## Search over biaxial strain in the (0001) plane for a chosen strain normal to the plane of BN (P-6m2)

Search over biaxial strain in the (0001) plane for BN (P-6m2): the strain normal to the plane should come to -0.630 % within 0.040 %. Calculations: LDA, SIESTA. Calculations can be done at -3, -1.5, +1.5 and +3 % only.

Run 1 at +1.5 % yields 0.178 %. The value is above the target, and the direction is not yet known. Second run at -3 % gives -0.603 %. This meets the target within the tolerance, and no further runs are needed.